A search of crystals of four elements for a prescribed band gap

This section searches 16 crystals of four elements for a band gap of 1.201 eV within 0.100 eV, calculating one candidate at a time with PBE in Quantum ESPRESSO 7.5.

The mean atomic mass of each candidate is already known and is listed in the following table.

```
candidate,structure,mean atomic mass (u)
MgIn4CdO8,F-43m,51.7
Mn6InGeC2,P4/mmm,54.1
Ga7SbAs7P,Cm,72.8
AlGa2BiP4,Pm,62.4
HfTiSi2Ge2,F222,71.3
Mg3ZnSi4N8,P1,22.7
MgZnTe2O8,P2,39.4
Ga2BSbP2,P3m1,55.7
ZnCdC2O6,R-3,29.8
GaInB2N4,P-42m,32.8
ZrHfSn2O8,C2/m,52.9
Cs2TiAgF6,Fm-3m,53.6
SiGeN2O,Cc,28.9
TaW2MoP4,P-6m2,96.1
KNaNb2O6,R3m,34.4
Sr2HfPbO6,Fm-3m,65.7
```

In earlier results for crystals of four elements, the mean atomic mass and the band gap mostly move in opposite directions, a higher mean atomic mass corresponding to a smaller band gap. This trend directs the search. For Cs2TiAgF6, the first candidate, the calculation gives 0.000 eV. The value lies below the target. Choosing a lower mean atomic mass, the next candidate is KNaNb2O6 at 34.4 u, giving 2.436 eV. A linear estimate from the last two results puts the target near a mean atomic mass of 44.1 u. The closest remaining candidate is MgZnTe2O8, with 39.4 u, which yields 1.172 eV. The crystal thus meets the target of 1.201 eV, and no further candidate is examined.